We looked for the number of layers at which the minimum direct gap of SnSeS (P6_3mc) comes to 2.88 eV, allowing a tolerance of 0.04 eV. Each run used PBE0@PBE in GPAW. Be aware that the structures were not relaxed with the same method. The relaxation was done earlier with r2SCAN+D3(BJ). Calculations are available only at the following settings: 1, 2, 3 and 4 layers.

Starting from 3 layers, the first result is 2.29 eV. This falls short of the target, but a single run cannot tell which way to go. A second run at 1 layer gives 2.88 eV. That meets the target within the tolerance, which ends the search after two runs.